# Na2In3Pb3 (Pmmm): adjusting the share of Pb replaced by Sn to reach a set mean nearest-neighbour distance

For Na2In3Pb3 (Pmmm), we look for the share of Pb replaced by Sn at which the mean nearest-neighbour distance comes to 3.351 Å, allowing a deviation of 0.002 Å. Each run uses PET-OMat-S in UPET. Calculations are available only at the following settings: 0, 33.3, 66.7 and 100 %.

A first calculation at 0 % returns 3.392 Å.

Our first choice was an extreme setting, and it produced a value that is too high. Only one side of the range is left to search. Running 33.3 % gives 3.350 Å. Since this result is within the tolerance of the target, no further run is needed.